We seek the biaxial strain in the (001) plane for which the calculated mean nearest-neighbour distance of Ta3Nb4VN8 (Cm) equals 2.183 Å within 0.001 Å. All runs use PBEsol in the unnamed code. Runs can be carried out at -2.4, -1.2, 0, +1.2 and +2.4 %, and at no other setting.

At 0 %, the starting point, the result is 2.175 Å.

The value so far is too low. Since stretching a crystal usually moves its atoms apart, the next setting is +2.4 %, which gives 2.185 Å.

With the target enclosed by the runs at 0 % and +2.4 %, we run at +1.2 %, which lies between them, and obtain 2.183 Å.

This is within the tolerance, so the search ends.